Setting the lattice parameter b of H5C5N3O (P-1) by means of pressure

This section looks for the pressure that gives H5C5N3O (P-1) a lattice parameter b of 5.410 Å, within 0.020 Å. All runs use r2SCAN+D3(BJ) in the unnamed plane-wave code. Calculations are available only at 0, 2, 4, 6 and 8 GPa.

The starting point is 0 GPa. There the value is 5.665 Å. A result that is too high calls for a change of setting. The change is chosen because pressure usually shortens the lattice parameters. 4 GPa is taken next. It yields 5.458 Å. The value moved toward the target but did not reach it. A run further on, at 6 GPa, gives 5.401 Å. This value is close enough to the target. The search is complete.